# A target ionisation energy among films with (110) faces

The goal is a crystal with an ionisation energy of 8.083 eV, within 0.200 eV. The candidates are 10 films with (110) faces. We compute them one after another with HISS in the unnamed plane-wave code. Before computing these properties, we relaxed each structure with HSE06. Previous calculations provide the band gap for all candidates. The table below collects them.

```
candidate      crystal structure    film  band gap (eV)
In2GeTe(110)               I-42d   4.5 Å           1.96
ZnCN2(110)                 I-42d  12.4 Å           5.15
ZrO2(110)                 P2_1/c   3.6 Å           6.20
MgSiO3(110)                 Cmcm   7.7 Å           5.42
Ba3ZnN2O(110)             P4/mmm  14.4 Å           1.57
MgHgTe2(110)               I-42d  13.7 Å           2.32
NiMoO4(110)                 Cmcm   4.7 Å           3.97
Sr2ZnAsP(110)             Cmc2_1  12.2 Å           1.43
Cu2SiS3(110)              Cmc2_1  16.3 Å           2.96
HfO2(110)                 Pca2_1   3.6 Å           6.40
```

Previous results on films with (110) faces indicate that the ionisation energy is mostly higher where the band gap is larger. The search relies on this trend. We start with MgSiO3(110), which gives 7.707 eV. The value lies below the target, so we move to a larger band gap. ZrO2(110) has 6.20 eV and gives 8.120 eV. It matches 8.083 eV within the tolerance. The search ends after two runs.